We seek the share of P replaced by As for which the calculated density of Y3ZnTlP4 (P-43m) equals 4.573 g/cm³ within 0.030 g/cm³. All runs use PBE in GPAW. Only the settings 0, 25, 50, 75 and 100 % can be computed.

At 50 %, the starting point, the result is 4.402 g/cm³.
The value is too low. To learn which way it moves, a second run is made at 75 %, and the result is 4.569 g/cm³.
The result lies within the tolerance of the target value, and the search stops after two runs.